This search varies the strain along [110] under uniaxial stress for AlInP2 (P-4m2) until its volume per atom comes within 0.01 Å³ of 23.33 Å³. Each run uses PBE in GPAW. Runs are possible only at -1, -0.5, 0, +0.5 and +1 %.

A run at 0 % opens the search with 23.40 Å³.

With the value too high, the search turns to -1 %, because stretching a crystal usually gives it more volume. The run gives 23.33 Å³.

With this result inside the tolerance, the search ends. It takes two runs in all.